### Target band gap within crystals with the rock-salt structure that contain fluorine

This search goes through 8 crystals with the rock-salt structure that contain fluorine looking for a band gap of 5.9 eV (tolerance 0.2 eV). Each candidate is calculated on its own, using LDA (VWN) in FLEUR MaX-R8.1. The structures used here were relaxed with PBEsol first.

For guidance, the mean atomic mass of each candidate, already known:

| candidate | mean atomic mass (u) |
|---|---|
| NaF | 21 |
| CsF | 76 |
| AuF | 108 |
| LiF | 13 |
| KF | 29 |
| CuF | 41 |
| AgF | 63 |
| RbF | 52 |

For crystals with the rock-salt structure that contain fluorine, past results show mean atomic mass and band gap mostly moving in opposite directions: a higher mean atomic mass, a smaller band gap. That steers the search.

Starting with LiF: 9.0 eV. Too high, so we chose CuF, with a higher mean atomic mass of 41 u. It gives 0.0 eV. From a straight line through the last two results, we'd want a mean atomic mass near 23 u. NaF comes nearest (21 u) and gives 6.0 eV. That matches 5.9 eV within the tolerance, so this is our crystal.